I search 9 crystals that contain zinc for a formation energy of -0.8794 eV/atom, within 0.0700 eV/atom. Each candidate gets its own r2SCAN calculation in GPAW.

Each candidate's mean atomic mass, already known beforehand, is in the table below.

| candidate | structure | mean atomic mass (u) |
|---|---|---|
| Zn3CdSeS3 | Amm2 | 60.5 |
| Zn2Ge2AsP3 | C2 | 55.5 |
| ZnCuAgSnTe4 | Aem2 | 108.2 |
| ZnBiAsSe | R3m | 107.1 |
| ZnCdSeS | Pmc2_1 | 72.2 |
| Mg3ZnCl8 | P1 | 35.2 |
| ZnCd5W2N8 | P1 | 69.2 |
| MgZn3O4 | Cmc2_1 | 35.6 |
| ZnHgS2 | P3m1 | 82.5 |

For crystals that contain zinc, earlier results show the mean atomic mass and the formation energy mostly rising together. I use this to pick the next candidate.

First comes ZnCuAgSnTe4. Its formation energy is -0.2477 eV/atom.

That is too high, so I take a crystal with a lower mean atomic mass next: ZnHgS2, whose mean atomic mass is 82.5 u. It gives -0.5891 eV/atom.

The linear estimate from the last two results points to a mean atomic mass of about 60.6 u. Zn3CdSeS3 is nearest among those left, with 60.5 u, and comes out at -0.8832 eV/atom.

This meets the target -0.8794 eV/atom within the tolerance, and the search ends with this crystal.